The question is which uniaxial strain along x brings the shortest interatomic distance of GaCuSe2 (chalcopyrite) to 2.367 Å within 0.001 Å. I calculate this with PBEsol in the unnamed plane-wave code. Only the settings -3, -2.25, -1.5, -0.75 and 0 % can be calculated here.

The first run, at 0 %, gives 2.381 Å. The last result was too high. Since stretching a crystal usually moves its atoms apart, the target lies toward −0.75 %, and that run gave 2.375 Å.

A linear estimate from the last two runs puts the target near −1.75 %, so I run at −1.5 %, the closest available setting. It gives 2.368 Å. This falls within the tolerance, so I ended the search.